Calculations with PBEsol in Quantum ESPRESSO 7.5 are used to find the share of Na replaced by K at which NaF (rock salt) has a mean nearest-neighbour distance of 2.3158 Å, to within 0.0200 Å. The choice is limited to 0, 25, 50, 75 and 100 %, because runs were possible only at these settings.

A first run at 50 % results in 2.5198 Å. This is too high, and one run does not show which way to go, so a second run is made at 100 %. It gives 2.6462 Å.

The last step went the wrong way, so the next run is at 25 %, on the other side. It gives 2.4371 Å. This moved toward the target without reaching it, so we go further to 0 %, which gives 2.3226 Å. This meets the target within the tolerance, which ended the search.

The table below lists all runs described above, in the order in which they were made.

```
share replaced (%)  mean nearest-neighbour distance (Å)
50                                               2.5198
100                                              2.6462
25                                               2.4371
0                                                2.3226
```